We search 12 crystals of space group Pm-3 for an elastic constant C12 of 129 GPa, allowing 2 GPa. The candidates are calculated one after another with SevenNet-0, using SevenNet.

The table below lists the mean nearest-neighbour distance of every candidate, taken from earlier calculations.

```
candidate  mean nearest-neighbour distance (Å)
Zr6ZnPt                                   2.81
V6SnSb                                    2.49
Zr6ZnPd                                   2.83
V6GeSn                                    2.40
AlPtMo6                                   2.56
Zr6ZnCu                                   2.82
V6AlSn                                    2.42
Nb6GaPt                                   2.67
V6SiSn                                    2.36
V6SnPb                                    2.55
Nb6GaPb                                   2.65
Zr6ZnCo                                   2.76
```

For crystals of space group Pm-3, earlier results show that mean nearest-neighbour distance and elastic constant C12 mostly move in opposite directions: a larger mean nearest-neighbour distance usually means a lower elastic constant C12. The choice follows from this.

For the first candidate, Zr6ZnPt, the calculation gives 93 GPa.

Since the value is too low, we choose AlPtMo6, whose mean nearest-neighbour distance is smaller, at 2.56 Å. Its result is 151 GPa.

A straight line through the last two results puts the target at a mean nearest-neighbour distance of about 2.65 Å. Among the remaining candidates, Nb6GaPb comes nearest, with 2.65 Å, and gives 130 GPa.

Since this result lies within the tolerance, this crystal is the one sought.